**Candidates for a given band gap among crystals that contain silver**

Among 11 crystals that contain silver, a crystal with a band gap of 2.7 eV, within 0.1 eV, is sought. Candidates are calculated one after the other with HISS+SOC in the unnamed code. All calculations were performed on structures previously relaxed with r2SCAN.

The following table gives the mean atomic mass, already known, for each candidate.

| candidate | mean atomic mass (u) |
|---|---|
| AlAgTe2 (I-42d) | 97.5 |
| In2AgAsSe2 (I-4m2) | 95.1 |
| BaMgAgGe2 (I-4m2) | 83.0 |
| Cu2AgPSe4 (I-42m) | 72.7 |
| Al2CuAgTe4 (I-4) | 92.0 |
| AgSbSe (Pnma) | 102.9 |
| ZnGaAgSe3 (Cm) | 80.0 |
| In2CuAgTe4 (I-4) | 113.9 |
| AlAgSe2 (I-42d) | 73.2 |
| In2AgAu2 (P-3m1) | 146.3 |
| Ag2HgGeSe4 (I-42m) | 100.6 |

In choosing candidates, use is made of earlier results for crystals that contain silver, in which a smaller band gap was mostly found where the mean atomic mass was higher. A first calculation was made for In2CuAgTe4, giving 1.0 eV. The value is too low. The search moves to a lower mean atomic mass. For AlAgSe2, with 73.2 u, the result is 2.7 eV. Since this crystal meets the target, it is taken as the result of the search, which required two runs.